# Finding the strain along [010] under uniaxial stress that gives Ge3SnSe3S (Pm) the wanted band gap

We look for the strain along [010] under uniaxial stress that gives Ge3SnSe3S (Pm) a band gap of 0.892 eV, within 0.005 eV, using rSCAN calculations in GPAW 26.7.0. The crystal structures were relaxed beforehand with rev-vdW-DF2, a different method from the one used for these values. For this exercise, the available settings are limited to 0, +1.2, +2.4 and +3.6 %.

We start at 0 % and obtain 0.832 eV.

Since the starting setting was an extreme one and its result came out too low, the search can only move in one direction. Trying +1.2 % gives 0.858 eV.

Next, a linear estimate from the last two runs gives about +2.8 %, so the run is made at +2.4 %. It gives 0.891 eV.

With this, the result is within the tolerance and we stop after three runs.